The target is a film height of 6.82 Å for ScSbTe2Se (single layer), with a tolerance of 0.01 Å. The setting varied is biaxial strain in its plane. Each run is an r2SCAN calculation in the unnamed plane-wave code. The settings that can be computed are 0, +1, +2 and +4 %.

First run: 6.95 Å at 0 %.

The first run sat at the edge of the available settings. It came out too high. Settings on only one side are left to try. The run with +1 % gives 6.88 Å.

A linear estimate from the last two runs puts the target near +1.9 %. The run is made at +2 %, the closest available setting. The result is 6.82 Å.

The result meets the target within the tolerance. No further runs are needed.